### A screen of crystals that contain ruthenium for a chosen formation energy

Among 10 crystals that contain ruthenium, the workflow searches for one with a formation energy of -0.2302 eV/atom within 0.0400 eV/atom. The formation energy is obtained from PW91 calculations in SIESTA 5.4.2, one candidate at a time.

The table below lists the volume per atom of each candidate, taken from earlier calculations.

```
candidate,structure,volume per atom (Å³)
NbRu,R-3m,16.1
TiRuWC,P6_3mc,12.9
Sc4AlInRu2,Pmmm,18.9
Al2NiRu,P4/mmm,12.9
IrRu,R-3m,14.2
NiRu3Si8,Cmmm,15.0
Ni2Ru2Si3Ge,Pm,13.5
ZrRuN2,R-3m,10.8
IrRuW2O8,Cmm2,11.2
Al3Cu2Ru5,P2/m,13.4
```

For crystals that contain ruthenium, earlier results indicate that the formation energy is mostly higher where the volume per atom is larger. The search uses this to decide which candidate to try.

1. The first calculation is for NbRu. Its formation energy comes out as 0.0422 eV/atom.
2. The last result exceeds the target, so NiRu3Si8 is calculated next, with a smaller volume per atom of 15.0 Å³. It gives -0.2457 eV/atom.

That meets the target of -0.2302 eV/atom within the tolerance, and the search stops after two runs.